We search 12 crystals of space group P4/nmm for a volume per atom of 12.2 Å³. The tolerance is 0.6 Å³. Candidates are calculated one at a time with PBEsol in the unnamed code. The table gives the known mean atomic mass of each candidate:

```
candidate  mean atomic mass (u)
RhRu                      102.0
LiFeP                      31.3
BaAl2                      63.8
NdFeAsO                    72.8
ZrHfC2                     73.4
IrRu                      146.6
Lu2BiP                    147.5
TiPdSi                     60.8
ZrTiN2                     41.8
LaPdSb2                   122.2
ZrInN2                     58.5
CuPbTe2                   131.5
```

For crystals of space group P4/nmm, mean atomic mass and volume per atom tend to rise together. A higher mean atomic mass mostly means a larger volume per atom. This trend steers the search.

First candidate: Lu2BiP, with a volume per atom of 27.3 Å³. The last result is too high. So the next candidate has a lower mean atomic mass: ZrInN2, at 58.5 u. It gives 12.2 Å³. This is the crystal we were looking for. Its result matches the target, 12.2 Å³.